There are 15 crystals that contain caesium to choose from. We look for one with an effective electron mass of 0.952 mₑ, within 0.030 mₑ, calculating one candidate at a time with LDA in VASP. The calculations start from structures relaxed with another method, PBE.

Previous calculations supply the band gap for all candidates. They are listed below.

```
candidate,structure,band gap (eV)
CsKPdBr4,Pmmm,1.18
CsAlH4,Cmc2_1,2.47
CsK3Ag2BiSb,Pm,0.74
CsTlSnF6,P3m1,4.76
Cs2SnI3Br3,Fmm2,0.42
Cs2K2Ag2BiSb,Pm,0.78
Cs2SnI3BrCl2,Cm,0.59
Cs4Ag2BiSb,Amm2,0.76
Cs2SnI3Cl3,Fmm2,0.69
Cs3KAg2BiSb,Pm,0.76
Cs2Au2Br3Cl3,Fmm2,0.88
CsS2O6,R-3m,0.72
Cs2LiSbBr6,Amm2,0.50
CsAlH4,Pnma,4.64
CsSrCl3,P1,4.57
```

In earlier results for crystals that contain caesium, the band gap and the effective electron mass mostly rise together, so a larger band gap points to a larger effective electron mass. This rule informs the choice.

Starting with CsAlH4 (Cmc2_1), we obtain 1.002 mₑ.

Too high a result points to a crystal with a smaller band gap. The choice is CsKPdBr4, with 1.18 eV. It yields 0.968 mₑ.

With this result the target is met within the tolerance. This crystal is the answer, and the search took two runs.